The target is a density of 8.422 g/cm³ for Ba2HfPbO6 (P4/mmm), with an accepted deviation of 0.010 g/cm³. The required strain along [001] under uniaxial stress is found from a series of r2SCAN+SOC calculations in the unnamed code. No setting other than -2.4, -1.2, 0, +1.2 and +2.4 % can be used in a run.

The initial setting is 0 %, for which the calculation gives 8.315 g/cm³. Because stretching a crystal usually lowers its density and the current value is too low, -1.2 % is chosen for the next run. It yields 8.370 g/cm³. A straight line through the last two runs reaches the target at about -2.3 %. The nearest available setting, -2.4 %, is used next and gives 8.425 g/cm³. This is within the tolerance around the target of 8.422 g/cm³, and the search is ended after three runs.

All runs described above are listed in the table below in the order in which they were carried out.

\begin{tabular}{lr}
\hline
strain (\%) & density (g/cm³) \\
\hline
0 & 8.315 \\
-1.2 & 8.370 \\
-2.4 & 8.425 \\
\hline
\end{tabular}